Calculations with PBEsol, performed in ABINIT, were used to establish at which pressure the volume per atom of AlP (zinc blende) came to 19.8 Å³ within a tolerance of 0.1 Å³. The calculations were restricted to 0, 1.5, 3 and 6 GPa, and no other settings were available.

Starting at 0 GPa, the calculation gave a value of 20.4 Å³. The current value was too high, and because pressure lowers the volume per atom, the search turned to the side this implied. At 3 GPa the result was 19.8 Å³. This value satisfied the tolerance set for the target, and the search finished after two runs in total.